Crystals that contain tin: selection by minimum direct gap

Objective: a minimum direct gap of 3.7 eV ± 0.1 eV among 12 crystals that contain tin. Method: HSEsol in VASP 6.6.1, one candidate per run. Relaxation of the structures had been done separately with PBE. The table below gives the mean atomic mass of every candidate, known in advance.

```
candidate            structure  mean atomic mass (u)
Mg4Si2GeSnN8                P1                  28.5
BaSnO3        cubic perovskite                  60.8
SrCu2SnSe4                Ama2                  81.2
SnO2                     Fd-3m                  50.2
Si4Ge3Sn                    Pm                  56.1
GeSnO4                  P2_1/c                  42.6
SiSnN2O                     Cc                  38.2
TiGe2SnO6                 Amm2                  40.8
SnO2                  P4_2/mnm                  50.2
Ba2ZrSnO6                Fm-3m                  58.1
ZnIn6SnN8                 P3m1                  61.6
HgSnPb4Te6               P-3m1                 159.5
```

Among crystals that contain tin, a higher mean atomic mass has mostly gone with a smaller minimum direct gap in earlier results, and the search uses this to choose the next candidate.

First candidate: Mg4Si2GeSnN8. Calculated minimum direct gap: 4.0 eV.

The result is too high. TiGe2SnO6, with a higher mean atomic mass (40.8 u), follows and gives 2.9 eV.

A straight line through the two latest points meets the target near a mean atomic mass of 31.9 u, so SiSnN2O (38.2 u) is chosen. Result: 3.7 eV.

The value agrees with 3.7 eV within tolerance, which identifies this crystal as the one being searched for.